**A search of crystals that contain zinc for a specified band gap**

The task was to identify which of 10 crystals that contain zinc has a band gap of 2.564 eV within 0.080 eV. The band gap was computed successively for individual candidates with optB86b-vdW+U in VASP 6.6.1. The structures entering these calculations had been optimized with r2SCAN.

Below, each candidate is listed together with its known mean atomic mass.

```
candidate	mean atomic mass (u)
Zn2PbTe2Se (Cm)	112.02
ZnCd5Se6 (P3m1)	91.77
ZnSe (wurtzite)	72.18
ZnCd5Te6 (P3m1)	116.09
Zn6SeS5 (P31m)	52.63
Zn6Se5S (P31m)	68.27
ZnS (wurtzite)	48.72
Zn2SeS (Cm)	60.45
ZnS (R3m)	48.72
Mg2ZnO3 (P6_3/mmc)	27.00
```

For crystals that contain zinc, earlier results indicate that the band gap is mostly smaller where the mean atomic mass is higher. The search made use of this relation.

The search started with ZnS (R3m), whose band gap comes out as 2.451 eV.

To raise the result, we selected a crystal with a lower mean atomic mass: Mg2ZnO3, at 27.00 u. Its calculation yields 2.600 eV.

As this value matches the target within the tolerance, the search ends with this crystal, after two runs in total.